**Tuning the density of Hf2GeN4 (I-42d) by strain along [001] under uniaxial stress**

We look for the strain along [001] under uniaxial stress at which the density of Hf2GeN4 (I-42d) reaches 9.491 g/cm³, within 0.010 g/cm³, using LDA in VASP. Any run has to use one of -2.4, -1.2, 0, +1.2 and +2.4 %.

The first run, at 0 %, gives 9.380 g/cm³. The value so far is too low. Since stretching a crystal usually lowers its density, the next run uses -1.2 %, which gives 9.434 g/cm³. Linearly, the last two runs point to about -2.5 %. Running at -2.4 %, the nearest available, yields 9.489 g/cm³. The target of 9.491 g/cm³ is thus met within the tolerance after three runs.

All runs, in the sequence in which they were carried out, are collected here.

<table>
<tr><th>strain (%)</th><th>density (g/cm³)</th></tr>
<tr><td>0</td><td>9.380</td></tr>
<tr><td>-1.2</td><td>9.434</td></tr>
<tr><td>-2.4</td><td>9.489</td></tr>
</table>